To find the share of In replaced by Ga that gives InSb (zinc blende) a Debye temperature of 188 K within 2 K, I ran SevenNet-l3i5 calculations in SevenNet. Runs are possible only at 0, 25, 50, 75 and 100 %.

Starting at 25 % gives 161 K. Since the result is too low and a single run shows no direction, I ran 75 % next. It gives 183 K.

Still short of the target in the right direction. A run at 100 %, further on, gives 189 K. That is close enough to 188 K, so no further runs are needed.